One candidate at a time, r2SCAN+SOC calculations in VASP 6.6.1 give the minimum direct gap of 14 crystals of three elements, until one reaches 4.1 eV within 0.1 eV. The structures used here had first been relaxed with PBEsol.

Below, the mean atomic mass is listed for each candidate. These values are already known.

```
candidate         structure  mean atomic mass (u)
SrSnO3     cubic perovskite                 50.87
CdPbSe2               P-4m2                119.39
SrZrO3     cubic perovskite                 45.37
GaInN2                  R3m                 53.14
SrHfO3     cubic perovskite                 62.82
Si5GeN8               F-43m                 23.22
Al2InN3                P3m1                 35.13
SrTiO3     cubic perovskite                 36.70
ZnCdSe2               P-4m2                 83.93
BiSbO4                 Cmmm                 65.79
ScAlN2                 P3m1                 24.99
Pb2TeS                   Pm                143.51
ScGaN2                 P3m1                 35.67
Hf5GeN8               F-43m                 76.94
```

Previous work on crystals of three elements shows that their mean atomic masses and minimum direct gaps mostly move in opposite directions, which guides the selection.

For BiSbO4, calculated first, the result is 2.2 eV.

Too low. The next candidate should have a lower mean atomic mass, so we take Si5GeN8 (23.22 u). Its result is 4.1 eV.

With a value this close to the target of 4.1 eV, this crystal is the answer, found after two runs.